For LuYSi2O7 (C2/m), the aim is to find the biaxial strain in the (100) plane at which the band gap comes to 4.958 eV, within 0.007 eV, using AM05 calculations in SIESTA. Structural relaxation had already been done with r2SCAN, and the calculations use those structures. Only the settings -1.5, -1, -0.5 and 0 % were available for the runs.

At 0 %, the first run yields 4.856 eV. Because the opening run already used the outermost setting and came out too low, the search could move in one direction only. The next run used -1 %, with the result 4.954 eV. This is within the tolerance, so the search ends here.